We calculate the ionisation energy of 14 films with (001) faces one after another, with PBE0@PBE in GPAW 26.7.0, until one lands within 0.10 eV of 7.97 eV. A prior relaxation with PBEsol supplies the structures used here.

Earlier calculations supply the band gaps listed here for all candidates.

| candidate | crystal structure | film | band gap (eV) |
|---|---|---|---|
| LaNbO4(001) | I4_1/a | 8.6 Å | 6.696 |
| Ir2SbAsS2(001) | P2_1 | 17.7 Å | 1.704 |
| ZrHfO4(001) | P2_1 | 10.4 Å | 5.205 |
| Li2CO3(001) | C2/c | 8.4 Å | 7.495 |
| Ba2PbO4(001) | I4/mmm | 19.9 Å | 3.140 |
| TaAlO4(001) | C2/m | 12.3 Å | 6.520 |
| Zn3SbP5(001) | – | 14 Å, Sb at the surface | 2.616 |
| MgTa2O6(001) | P4_2/mnm | 9.2 Å | 5.316 |
| Na3SbSe4(001) | I-43m | 18.5 Å | 2.683 |
| SiGeO4(001) | P2_1/c | 9.4 Å | 5.147 |
| TaNO(001) | P2_1/c | 10.2 Å | 3.764 |
| Mg2ZnO3(001) | I4/mmm | 6.3 Å | 4.682 |
| RbCl(001) | rock salt | 19.6 Å | 6.840 |
| ZrGeO4(001) | I4_1/a | 7.9 Å | 6.597 |

Earlier results on films with (001) faces guide the selection. Where the band gap is larger, the ionisation energy is mostly higher as well.

The candidate Ba2PbO4(001) goes first and gives 5.47 eV.

The value is too low. Next comes TaAlO4(001), with a larger band gap of 6.520 eV, and it gives 8.52 eV.

The last two results, joined by a straight line, call for a band gap near 5.910 eV. Among the candidates left, MgTa2O6(001) at 5.316 eV comes nearest and gives 9.25 eV.

Contrary to the guide, the result for MgTa2O6(001) drifts from the target. The band gap is only part of the picture. Since the value is too high, we choose TaNO(001), whose band gap is smaller at 3.764 eV. Its result is 8.03 eV.

The value falls within the tolerance, which makes this the crystal the search looks for.